The task was to set the biaxial strain in the (0001) plane so that NiSe (NiAs type) had a density of 7.83 g/cm³, within 0.02 g/cm³. Calculations with PBEsol in VASP answered it. The available settings were -2, -1, 0, +1 and +2 %. No others could be used.

The first run was at 0 %. It gave 7.76 g/cm³. So far the result was too low. It is known that stretching a crystal usually lowers its density. That pointed to -2 % as the next setting. The run gave 7.90 g/cm³. Fitting a straight line to the last two points gave about -1.0 %. At -1 %, the nearest available setting, the value was 7.83 g/cm³. The result was close enough to the target of 7.83 g/cm³. The search ended after three runs.